At which pressure does SrZrAl2O6 (P4/mmm) attain a mean nearest-neighbour distance of 1.9639 Å, within a tolerance of 0.0008 Å? Calculations with r2SCAN in VASP 6.6.1 are used to answer this. The set of admissible settings is restricted to 0, 2, 4 and 6 GPa.

An initial calculation at 0 GPa yields 1.9792 Å.

The present value is too high. As pressure usually brings the atoms closer together, the appropriate next setting is 4 GPa. The calculation at this setting gives 1.9685 Å.

From the last two points, a linear estimate puts the target at roughly 5.7 GPa. Using 6 GPa, the nearest available setting, the calculation gives 1.9635 Å.

This result is within the tolerance, and the search ends after three runs.

A complete record of the runs described above, in the order of execution, is given below.

```
pressure (GPa),mean nearest-neighbour distance (Å)
0,1.9792
4,1.9685
6,1.9635
```